The task is to find, among 11 crystals of space group P4/mmm that contain oxygen, one whose mean nearest-neighbour distance is 2.2132 Å within 0.0100 Å. The mean nearest-neighbour distance comes from PBEsol calculations in the unnamed plane-wave code, run for one candidate at a time. The mean atomic mass is already known for every candidate and is listed below.

| candidate | mean atomic mass (u) |
|---|---|
| Ba2TaInO6 | 67 |
| TaFePb2O6 | 75 |
| La2TiBiO6 | 63 |
| Na2TaNbO6 | 42 |
| BaSn2PbO6 | 68 |
| BaGe2PbO6 | 59 |
| Mg14CoCuO16 | 22 |
| CdPbO2 | 88 |
| BaLa2HfO6 | 69 |
| Sr2CaTi3O9 | 34 |
| SrCaNb2O6 | 41 |

For crystals of space group P4/mmm that contain oxygen, earlier results link a higher mean atomic mass to a larger mean nearest-neighbour distance in most cases. This is used to pick the next candidate.

For La2TiBiO6, the first candidate, the result is 2.1576 Å. Too low. The next candidate is BaLa2HfO6, whose mean atomic mass is higher at 69 u, and it gives 2.3669 Å. From the last two results, the linear estimate is a mean atomic mass of about 65 u. Among those left, Ba2TaInO6 is nearest with 67 u. It gives 2.1736 Å. The last result lies below the target. Going to a higher mean atomic mass, the choice is BaSn2PbO6 with 68 u, giving 2.2133 Å. That result is within the tolerance of the target, so this is the crystal the search was after.